**Looking through crystals of space group Pm for the required transverse speed of sound**

This search covers 15 crystals of space group Pm. The target is a transverse speed of sound of 3.34 km/s, with a tolerance of 0.10 km/s, and I calculate the candidates singly with PET-OMAD-S in UPET 0.3.1.

Here are the known values of the volume per atom for the candidates, taken from earlier calculations.

| candidate | volume per atom (Å³) |
|---|---|
| TiPtSiGe | 15.692 |
| Ti4Ge3C | 16.502 |
| Ta2VCN2 | 10.697 |
| Cd2Ag4GeSnS8 | 22.998 |
| Al3GaSb4 | 28.976 |
| Al8As7P | 22.570 |
| HfSi4GeN8 | 11.786 |
| AlIn5As3P3 | 25.862 |
| TaSbO5 | 13.807 |
| AlIn5Sb4AsN | 28.658 |
| AlGaInB5N8 | 8.222 |
| Ga3In5Sb5P3 | 28.632 |
| Pt8Si5Ge3 | 15.354 |
| ZrHf3Si4 | 16.862 |
| HfSi7C8 | 11.012 |

Earlier results for crystals of space group Pm indicate that the transverse speed of sound tends to be lower when the volume per atom is larger, so I chose candidates with this in mind.

1. I started with Pt8Si5Ge3. Its transverse speed of sound comes out as 2.13 km/s.
2. The value is too low. So the next pick is AlGaInB5N8, whose volume per atom is smaller, at 8.222 Å³. It gives 4.73 km/s.
3. A straight line through the last two results puts the target at a volume per atom of about 12.035 Å³. Of the remaining candidates, HfSi4GeN8 comes nearest (11.786 Å³), and it gives 3.27 km/s.

With this result, I have found the crystal I was looking for, after three runs.